We have 12 crystals of space group P4/mmm and want the one whose maximum zone-centre phonon frequency without LO shift is 219.86 cm⁻¹, give or take 30.00 cm⁻¹. Each candidate is calculated separately with MACE-MPA-0 in MACE 0.3.16.

From earlier calculations we already know the volume per atom of each candidate:

```
candidate   volume per atom (Å³)
Ge2SnS3                    21.90
LaNbSn2O6                  16.39
AgPd2Sn                    17.50
ZrRuPb2O6                  13.98
LiYHf2O6                   13.45
Ta3GaRu2                   16.38
LaTaPb2O6                  16.29
Ti2NiRh                    14.31
Al4CuAg                    18.41
Mn2ZnFeC                   11.49
Ba2Zr3SnO9                 15.19
ScTi2AlO6                  11.01
```

Looking at earlier results for crystals of space group P4/mmm, the ones with a larger volume per atom mostly show a lower maximum zone-centre phonon frequency without LO shift, so the volume per atom serves as a guide in the choice.

1. I started with LaNbSn2O6, which gives 774.40 cm⁻¹.
2. That is too high, so the next candidate should have a larger volume per atom: Ge2SnS3, with 21.90 Å³. It gives 227.85 cm⁻¹.

So this crystal is the one, found after two runs.